Searching among crystals that contain mercury for a given formation energy

One at a time, candidates from 11 crystals that contain mercury are calculated with r2SCAN in VASP, until one shows a formation energy of −0.27 eV/atom within 0.05 eV/atom.

Earlier calculations provide the mean nearest-neighbour distance for all candidates, shown in the table.

```
candidate           mean nearest-neighbour distance (Å)
Hg4Te2SeS (P4/mmm)                               2.9327
GaAgHg2S4 (I-42m)                                2.3935
ZnHg2Te3 (P3m1)                                  2.7473
Zn2CdHg2PbS6 (P1)                                2.4455
Mg2ZnCd2HgO6 (Cm)                                2.0215
CdHgTeSe (Pmm2)                                  2.7241
HgPbO3 (R32)                                     2.2121
Eu2AlHg (Heusler)                                3.3171
CsHgAs3O6 (R3)                                   1.9054
Cu2HgSnTe4 (Aem2)                                2.6374
HgS (rock salt)                                  2.7644
```

For crystals that contain mercury, earlier results suggest that the formation energy is mostly higher where the mean nearest-neighbour distance is larger. The choice of candidates follows this trend.

Starting with Hg4Te2SeS, the formation energy comes out at −0.02 eV/atom. That is too high, so a crystal with a smaller mean nearest-neighbour distance comes next: ZnHg2Te3, whose mean nearest-neighbour distance is 2.7473 Å. It gives −0.30 eV/atom. With this result the target is met, and the search among the crystals is complete.